The mean nearest-neighbour distance of GaTe (single layer) depends on the biaxial strain in its plane. Target: 2.545 Å, tolerance 0.002 Å. Each run is a PBEsol calculation in VASP. Results can be obtained only for -2.4, -1.2, 0, +1.2 and +2.4 %.

At −1.2 %, the first calculation gives 2.536 Å.

It is known that stretching a crystal usually moves its atoms apart. The value is too low, so 0 % is the next setting. It gives 2.544 Å.

This is within the tolerance. The search ends after two runs.